To find which of 11 tantalum-doped crystals that contain tin has a change in volume per atom of -1.27 % within 0.08 %, I calculated the candidates one by one with SevenNet-0 in SevenNet.

The distance to the site's neighbours of each candidate is known from earlier calculations and is listed below.

| candidate | crystal structure | defect | mean distance to neighbours (Å) |
|---|---|---|---|
| MgCdSn2O6 | R3 | Ta-doped, cell of 40 atoms | 2.0292 |
| GeSnO4 | P-42_1m | Ta-doped, cell of 24 atoms | 2.0173 |
| SiSnC2 | P3m1 | Ta-doped, cell of 36 atoms | 2.0502 |
| Nb3Sn | Pm-3n | Ta-doped, cell of 32 atoms | 3.0960 |
| Si2Ge3Sn | P3m1 | Ta-doped, cell of 24 atoms | 2.5011 |
| HfSnO4 | Pmn2_1 | Ta-doped, cell of 24 atoms | 2.0293 |
| AuSn | NiAs type | Ta-doped, cell of 32 atoms | 2.7424 |
| GeSn3O8 | Immm | Ta-doped, cell of 24 atoms | 2.0171 |
| SnO2 | Pa-3 | Ta-doped, cell of 24 atoms | 2.0336 |
| Si2GeSnO8 | Pm | Ta-doped, cell of 48 atoms | 2.0005 |
| ScCo2Sn | Heusler | Ta-doped, cell of 32 atoms | 2.5502 |

Among tantalum-doped crystals that contain tin, a larger distance to the site's neighbours has mostly gone with a smaller change in volume per atom in earlier results, and I chose candidates accordingly. The change in volume per atom of Ta-doped SnO2, the first candidate, is 0.45 %. The value is above the target. Moving to a larger distance to the site's neighbours, I calculated Ta-doped AuSn, whose distance to the site's neighbours is 2.7424 Å, and found -1.27 %. The search therefore ends here, with this crystal as the one sought.